Finding the biaxial strain in the (001) plane that gives AlIn4Sb3P2 (Imm2) the wanted volume per atom

We looked for the biaxial strain in the (001) plane at which the volume per atom of AlIn4Sb3P2 (Imm2) comes to 30.205 Å³, give or take 0.030 Å³. All runs were done with r2SCAN in VASP. The available runs cover -1, -0.5, 0, +0.5 and +1 %, and nothing in between or beyond.

Starting at 0 %, we get 29.920 Å³. The value so far is too low. Since stretching a crystal usually gives it more volume, the next setting to try is +1 %, which gives 30.191 Å³. That result is within the tolerance, which ends the search.